Screening crystals of space group R-3m by formation energy

The search covers 10 crystals of space group R-3m and seeks a formation energy of −0.6678 eV/atom, within 0.0500 eV/atom. Each step is one PBEsol calculation in SIESTA 5.4.2. Known beforehand is the mean atomic mass of every candidate:

| candidate | mean atomic mass (u) |
|---|---|
| Co2PF | 41.96 |
| Cu3Au | 96.90 |
| Li4BrCl3 | 26.75 |
| ZnSnTe2 | 109.82 |
| Ni3Au | 93.26 |
| Mg4AlSb | 40.99 |
| Tl4As3 | 148.90 |
| LiGaTe2 | 82.97 |
| CoPdO2 | 49.34 |
| CdSi2 | 56.19 |

The choice uses a trend from earlier results for crystals of space group R-3m: where the mean atomic mass is higher, the formation energy is mostly higher. For Cu3Au, the first candidate, the formation energy is 0.0919 eV/atom. To lower the result, the next crystal has a lower mean atomic mass: CdSi2, 56.19 u, giving 0.2694 eV/atom. CdSi2 does not follow the guide, as its result moved away from the target. So more than mean atomic mass matters, and the search continues. Since the value is too high, the next candidate has a lower mean atomic mass: Li4BrCl3, with 26.75 u. Result: −1.9495 eV/atom. Linear estimate from the last two results: mean atomic mass about 43.76 u. The nearest remaining candidate, Co2PF at 41.96 u, gives −0.6434 eV/atom. This matches the target of −0.6678 eV/atom, so this crystal is the one sought. The search ends after four runs.